## Finding the biaxial strain in the (001) plane at which HfTiN2 (Pmmn) reaches a chosen volume per atom

We want to know the biaxial strain in the (001) plane for which the volume per atom of HfTiN2 (Pmmn) comes to 10.25 Å³ within 0.02 Å³. Calculations with r2SCAN, carried out in the unnamed plane-wave code, will tell us. The set of possible settings is fixed: runs can be made at -3, -2, -1 and 0 %, but not at any other value.

At 0 %, where we start, the calculation gives 10.65 Å³. Since the value is too high and stretching a crystal usually gives it more volume, there is no need to test settings on the other side. The next run, at -1 %, produces 10.51 Å³. A straight line through the last two runs reaches the target at about -2.9 %. The nearest available setting is -3 %, and it gives 10.24 Å³. The result is within the accepted tolerance, so we can stop.